The question is which strain along [11-20] under uniaxial stress brings the transverse strain of Y (hcp) to 0.402 %, within 0.040 %. Calculations with r2SCAN in GPAW answer it. Runs are available only at -1.5, -0.75, +0.75 and +1.5 %.

First run, at +0.75 %: -0.189 %. The value is too low. Since a crystal that is stretched in one direction usually shrinks across it, the next setting is -0.75 %, which gives 0.190 %.

From a straight line through the two latest results, the target is expected near -1.59 %. At -1.5 %, the nearest setting available, the result is 0.381 %. The target is 0.402 %, and this result is within tolerance. The search ends after three runs.